### Finding the biaxial strain in the (001) plane that gives GaAs (zinc blende) a set in-plane stress

The in-plane stress of GaAs (zinc blende) depends on the biaxial strain in the (001) plane. We look for the setting that gives -3.92 GPa, within 0.30 GPa. Each run uses PBEsol in GPAW. Only a fixed set of settings is available: -3, -1.5, +1.5 and +3 %.

We begin with +3 %. This gives 2.97 GPa. Our current result is too high. Because more stretching needs more tensile stress, we choose -1.5 % next. That run gives -1.79 GPa.

The last two runs give a linear estimate of about -3.5 %. We choose -3 %, the closest setting, and find -3.78 GPa. The result is within the tolerance, so no further run is needed.